Which of 14 crystals of space group Fm-3m has a mean nearest-neighbour distance of 2.1938 Å, within 0.0400 Å? We calculate the mean nearest-neighbour distance with PBE in SIESTA, one candidate at a time.

Each candidate's mean atomic mass is known in advance and appears in the table.

| candidate | mean atomic mass (u) |
|---|---|
| K2YAuCl6 | 57.7 |
| Sr2HfSnO6 | 56.8 |
| ZrVF6 | 32.0 |
| Sr2CuWO6 | 51.9 |
| Cs2RbBiF6 | 67.4 |
| Na3Au | 66.5 |
| Cs2ScInBr6 | 90.5 |
| Cs2HfI6 | 134.0 |
| Ba2LaNbO6 | 60.2 |
| RbLiTa2O6 | 55.0 |
| V3W | 84.2 |
| Ba2LuNbO6 | 63.9 |
| TaMo3 | 117.2 |
| LaMg3 | 53.0 |

Earlier results for crystals of space group Fm-3m show that those with a higher mean atomic mass mostly have a larger mean nearest-neighbour distance. We can use this to guide our choice.

Starting with Cs2RbBiF6, we get a mean nearest-neighbour distance of 2.5767 Å. To bring the value down toward the target, we try Sr2CuWO6, with a lower mean atomic mass of 51.9 u. The result is 2.1263 Å. From a linear estimate through the last two points, the target lay near a mean atomic mass of 54.2 u. The nearest candidate left was RbLiTa2O6, with 55.0 u. Its result was 2.1730 Å. After three runs, we have our answer: RbLiTa2O6, with 2.1730 Å, meets the target of 2.1938 Å.